Among 10 crystals that contain titanium, we are looking for one with a formation energy of -0.391 eV/atom, within 0.090 eV/atom. We compute the formation energy for one crystal after another, using PBEsol in GPAW.

Earlier calculations give us the volume per atom of every candidate, as listed here:

```
candidate    structure  volume per atom (Å³)
HfTiCu3           P4mm                14.395
TiNbGe2           R-3m                17.150
CaTi2SnO6        Fm-3m                11.661
TiSnO3            P4mm                12.921
TiFePd6         P4/mmm                14.299
Ti2NbRu3          Cmmm                14.575
Ti2MnRh         P4/mmm                13.524
TiSi2GeN4O2         P1                13.613
HfTiBr6          Fm-3m                34.722
Lu2TiAlO6         I4/m                10.480
```

To choose the next candidate, we lean on earlier results for crystals that contain titanium, which show that those with a larger volume per atom mostly have a higher formation energy. We begin with Ti2NbRu3. The calculation gives -0.556 eV/atom. This is below the target. The next crystal is TiNbGe2, whose volume per atom of 17.150 Å³ is larger. It gives -0.362 eV/atom. That settles it: this is the crystal we were looking for, found after two runs.